Matching a target band gap within a set of crystals of two elements

Using r2SCAN+D3(BJ) in the unnamed code, we work through 11 crystals of two elements, one at a time, in search of a band gap of 1.83 eV within 0.09 eV. For all candidates, the mean atomic mass is known in advance, as the following table shows.

```
candidate   structure  mean atomic mass (u)
V2In           I4/mmm                  72.2
SnO2           rutile                  50.2
Al2Se5           C2/m                  64.1
HfRh3      Cu3Au type                 121.8
NbRh           P4/mmm                  97.9
SiSn         wurtzite                  73.4
TaP            I4_1md                 106.0
As2Se3         P2_1/c                  77.4
MgI2         P4_2/nmc                  92.7
SiC               R3m                  20.0
AuPt3          I4/mmm                 195.6
```

For crystals of two elements, earlier results link a higher mean atomic mass to a mostly smaller band gap, and the search relies on this link.

Our first calculation, for As2Se3, gives a band gap of 1.54 eV.

This is too low, so we turn to a crystal with a lower mean atomic mass: Al2Se5, with 64.1 u, which gives 1.55 eV.

To bring the result up, we take a crystal with a lower mean atomic mass, namely SnO2 at 50.2 u. Its result is 1.84 eV.

This crystal meets the target of 1.83 eV, and the search stops.